The question is which of 11 crystals that contain gallium reaches a bulk modulus of 169.2 GPa, within 5.0 GPa. Each candidate is calculated in turn, with PBE in VASP.

Known values of mean nearest-neighbour distance from earlier calculations are given in the table for each candidate.

| candidate | structure | mean nearest-neighbour distance (Å) |
|---|---|---|
| Ga4As3P | P-43m | 2.438 |
| GaAuO2 | P6_3/mmc | 2.047 |
| ScGa2N3 | P6_3mc | 1.994 |
| GaIn4As5 | Imm2 | 2.605 |
| GaSb | wurtzite | 2.688 |
| Al4GaSb2As3 | R3m | 2.526 |
| GaN | wurtzite | 1.968 |
| MnGaCo2 | Heusler | 2.475 |
| Al3GaIn2As6 | P3m1 | 2.515 |
| AlGa2In2Sb5 | Imm2 | 2.729 |
| LiGaC | P6_3/mmc | 2.218 |

The choice uses a trend seen before in crystals that contain gallium. Crystals of this kind with a larger mean nearest-neighbour distance mostly have a lower bulk modulus. First candidate: Ga4As3P. Its bulk modulus comes out at 64.7 GPa. The result is too low. Next is a crystal with a smaller mean nearest-neighbour distance: GaN, with 1.968 Å. It gives 170.9 GPa. This crystal is the one sought. The search ends.